The question is which of these 13 crystals of two elements has a maximum zone-centre phonon frequency without LO shift of 231 cm⁻¹, within 9 cm⁻¹. The maximum zone-centre phonon frequency without LO shift is calculated with PET-OMat-S in UPET, one candidate at a time.

The table below gives the known mean atomic mass of each candidate.

| candidate | mean atomic mass (u) |
|---|---|
| AlNi (CsCl type) | 42.84 |
| Nb2N3 (P-3m1) | 45.57 |
| TaW7 (P2/m) | 183.48 |
| LiF (rock salt) | 12.97 |
| ZrNi2 (cubic Laves) | 69.54 |
| Co5Cu3 (P-6m2) | 60.66 |
| CoNi2 (C2/m) | 58.77 |
| In2Sn (antifluorite) | 116.12 |
| NiIr11 (P-6m2) | 181.09 |
| BaBi2 (Cmcm) | 185.10 |
| MnW3 (R-3m) | 151.61 |
| InP (zinc blende) | 72.90 |
| Ir2P (antifluorite) | 138.47 |

The choice follows a trend seen in earlier results for crystals of two elements: those with a higher mean atomic mass mostly have a lower maximum zone-centre phonon frequency without LO shift.

The search begins with TaW7, which gives 213 cm⁻¹.

The result is below the target, so I moved to a crystal with a lower mean atomic mass, namely MnW3 at 151.61 u. It gives 234 cm⁻¹.

This is close enough to 231 cm⁻¹, and the search ends here after two runs.